We search 8 crystals of space group P2_1/m that contain nitrogen for a band gap of 0.9 eV, within 0.1 eV, calculating one candidate after another with PBE in CP2K 2026.2.

Here is the formation energy of each candidate, as found in earlier calculations.

| candidate | formation energy (eV/atom) |
|---|---|
| YGa2N3 | -0.60 |
| HfGe2N4 | -0.45 |
| HfSiGeN4 | -0.84 |
| Hf2GeN4 | -1.10 |
| Zr2HfN3 | -1.81 |
| SiGeSnN4 | -0.15 |
| KH2N | -0.36 |
| HfTi2N3 | -1.77 |

Earlier results for crystals of space group P2_1/m that contain nitrogen show that those with a higher formation energy mostly have a larger band gap. We use this to choose the next candidate. We start with HfGe2N4: 1.6 eV. Since that is too high, we choose Hf2GeN4, with a lower formation energy of -1.10 eV/atom, and obtain 1.5 eV. That is too high, so the next pick has a lower formation energy: HfTi2N3, at -1.77 eV/atom. It gives 0.0 eV. Look at the interval first. The rule and the results put the wanted formation energy between -1.77 eV/atom and -1.10 eV/atom. Then look at what is still untried: none of it lands in that interval. That leaves Hf2GeN4 as the closest result, at 1.5 eV, after three runs.